The pressure at which TiC (rock salt) attains a chosen density

Using UPET with PET-MAD-S 1.6, we looked for the pressure at which TiC (rock salt) attains a density of 4.962 g/cm³, accepting results within 0.020 g/cm³. Runs are available at 0, 2, 4 and 8 GPa and at no other settings.

A first run at 0 GPa returns 4.850 g/cm³. The value so far is too low. Since pressure raises the density, the next run moved to 4 GPa, which gave 4.928 g/cm³. Since the previous step had not gone far enough, we moved further in the same direction, to 8 GPa, which gives 5.003 g/cm³. The target of 4.962 g/cm³ is bracketed by the results for 4 GPa and 8 GPa, adjacent settings, but both miss the tolerance. The best available choice is 4 GPa, giving 4.928 g/cm³. Drawing a straight line between the two results, the target would be reached at about 5.8 GPa.